# Finding the right thickness of a film with (110) faces for a target band gap in GaAlAs2 (I-42d)

My question here is simple: what thickness of a film with (110) faces brings the band gap of GaAlAs2 (I-42d) to 1.80 eV, give or take 0.03 eV? To find out, I ran HISS+SOC calculations in the unnamed code. Before these calculations, I had relaxed the crystal structures with HSE06. I could only run the calculations at 6, 10, 14 and 18 Å, so the answer has to come from those settings.

At 10 Å, the result is 1.62 eV. The result is too low, and I do not yet know which way to turn. At 14 Å, I get 1.66 eV.

The direction was right, the distance too short. At 18 Å, further on, I get 1.78 eV. This is within the tolerance, so the search is over.